The aim is to find the pressure that brings the mean nearest-neighbour distance of BeTe (zinc blende) to 2.412 Å, within 0.001 Å. We answer this with PBEsol in GPAW 26.7.0. The available settings are limited to 0, 0.5, 1, 1.5 and 2 GPa.

The first run, at 1 GPa, gives 2.416 Å.

So far the result is too high. From physics, pressure usually brings the atoms closer together. This points to 1.5 GPa, and the run gives 2.410 Å.

The target of 2.412 Å falls between the results of the adjacent settings 1 GPa and 1.5 GPa. Both miss the tolerance, so the search finds no suitable setting. The best of the two is 1.5 GPa, which gives 2.410 Å, and a straight line between the results meets the target at about 1.33 GPa.